# Adjusting share of Si replaced by Sn to obtain a given density for Si3Ge3N8 (Pm)

The question taken up next concerns Si3Ge3N8 (Pm): which share of Si replaced by Sn gives it a density of 4.22 g/cm³, to within 0.06 g/cm³? It is settled by calculations with MACE-MPA-0 in MACE. Calculations are available at 0, 33.3, 66.7 and 100 % and at no other settings.

Starting at 66.7 % gives a value of 5.15 g/cm³. This is too high. Since a single run does not show in which direction to move, a second run is made at 0 %. It gives 4.24 g/cm³. This lies within the tolerance of the target, and the search ends after two runs.